Locating a target surface energy among films that contain iron

To identify which of 15 films that contain iron reaches a surface energy of 2.265 J/m², within 0.050 J/m², the candidates are calculated in turn with PBEsol in VASP 6.6.1.

The candidates are listed below together with their mean nearest-neighbour distance, taken from earlier calculations.

| candidate | crystal structure | film | mean nearest-neighbour distance (Å) |
|---|---|---|---|
| FeCoNi(110) | I4mm | 6.9 Å | 2.395 |
| Fe2MoB4(001) | Immm | 18.8 Å | 1.934 |
| FeCoPt2(110) | Pmmm | 6.5 Å | 2.580 |
| Fe2Co3(001) | C2/m | 11.9 Å | 2.394 |
| FePt(11-20) | R-3m | 5.4 Å | 2.525 |
| Fe2CoNi(110) | Pmmm | 4.0 Å | 2.329 |
| AlFe2B2(100) | Cmmm | 5.8 Å | 1.968 |
| FeRh(110) | CsCl type | 12.6 Å | 2.537 |
| Fe2Ni3Pt(110) | P4/mmm | 5.4 Å | 2.436 |
| FeCo2Ge(110) | Heusler | 6.0 Å | 2.392 |
| MnFeNiPd(110) | P4mm | 3.8 Å | 2.419 |
| FeNiB(010) | Ima2 | 7.5 Å | 2.032 |
| Fe2Si(001) | I4/mmm | 8.8 Å | 2.363 |
| Fe3Co2(010) | Fmmm | 7.9 Å | 2.376 |
| Fe3Ni2Pt(100) | Cmmm | 5.4 Å | 2.455 |

The choice is guided by earlier results for films that contain iron, in which those with a larger mean nearest-neighbour distance mostly have a lower surface energy.

1. For FeCoPt2(110), taken first, the surface energy is found to be 2.050 J/m².
2. Too low a value is obtained, so the search moves to a smaller mean nearest-neighbour distance. For Fe3Ni2Pt(100), with 2.455 Å, the result is 2.639 J/m².
3. With a straight line through the last two results, the target is placed at a mean nearest-neighbour distance of about 2.534 Å. Of the candidates left, FeRh(110) is nearest, at 2.537 Å, and the result is 2.230 J/m².

This crystal matches the target of 2.265 J/m², and the search is stopped.